This memo records a search for the pressure at which ScIn2AsP2 (P-6m2) reaches a density of states near the Fermi level of 0.195 states/eV per atom, give or take 0.005 states/eV per atom. All runs use optB88-vdW in VASP. Structural relaxation was done separately, with PBE+D3(BJ), before the calculations reported here. I can run the calculation at 0, 1.5, 3 and 4.5 GPa and at no other setting.

Starting point: 0 GPa, with a result of 0.130 states/eV per atom.

I began at one end of the available settings. The value was too low, so the only settings left to try were on one side, and I continued with 3 GPa. It gave 0.194 states/eV per atom.

This value is acceptable, and I stopped the search.